It is to be determined at which biaxial strain in the (0001) plane a density of 11.90 g/cm³ ± 0.02 g/cm³ is obtained for PdRh (R-3m). PET-MAD-S 1.6 calculations are run in UPET 0.3.1 for this. The runs are restricted to 0, +0.75, +1.5 and +2.25 %.

The search is started at 0 %, where 12.15 g/cm³ results. It is known that stretching a crystal usually lowers its density. With the current value too high, the search was therefore moved to +0.75 %, which gave 12.03 g/cm³.

The linear estimate from the last two runs is about +1.56 %. At +1.5 %, the closest setting available, 11.91 g/cm³ is obtained. With 11.91 g/cm³ at +1.5 %, the target is reached. The search took three runs.